Here we look for the shear strain between [110] and [001] at which the mean nearest-neighbour distance of MnAlCoNi (P4mm) equals 2.4367 Å, within 0.0010 Å, based on PBEsol calculations in GPAW 26.7.0. Runs are available only at the following settings: 0, +0.75, +1.5 and +2.25 %.

The first calculation is done at 0 % and comes out at 2.4615 Å. Since the first value, taken at one end of the available settings, was too high, the remaining candidates all lie on a single side. Next comes +1.5 %, and it gives 2.4445 Å. Drawing a straight line through the last two results puts the target near +2.19 %. The closest setting on offer is +2.25 %, and it gives 2.4360 Å. That is within the tolerance, so the search ends here.